Here it is shown how one of 11 crystals that contain zirconium can be found with a maximum zone-centre phonon frequency without LO shift within 30.0 cm⁻¹ of 514.1 cm⁻¹. Each calculation is made with RPBE in SIESTA and covers a single candidate.

For each candidate, the mean nearest-neighbour distance has been calculated before. The values are as follows.

| candidate | structure | mean nearest-neighbour distance (Å) |
|---|---|---|
| ZrGe2Sn | P-4m2 | 2.72 |
| Zr4Cu3Ir | P4/mmm | 2.85 |
| Zr4Co4Sb3As | P-43m | 2.63 |
| PbZrO3 | cubic perovskite | 2.28 |
| ZrH2 | I4/mmm | 2.10 |
| ZrSiO4 | F-43m | 1.70 |
| BaZrO3 | cubic perovskite | 2.31 |
| ZrN | rock salt | 2.31 |
| ZrSiS | P4/nmm | 2.63 |
| ZrO2 | P4_2/nmc | 2.09 |
| ZrW2Mo | P2/m | 2.78 |

For crystals that contain zirconium, the mean nearest-neighbour distance and the maximum zone-centre phonon frequency without LO shift have mostly moved in opposite directions in earlier results: a larger mean nearest-neighbour distance went with a lower maximum zone-centre phonon frequency without LO shift. The next candidate is chosen on this basis.

The first candidate is BaZrO3, for which a maximum zone-centre phonon frequency without LO shift of 448.5 cm⁻¹ is obtained. This result is too low, so a crystal with a smaller mean nearest-neighbour distance is chosen next: PbZrO3, whose mean nearest-neighbour distance is 2.28 Å. It gives 507.0 cm⁻¹. This crystal is therefore the one that was looked for, and the search is complete.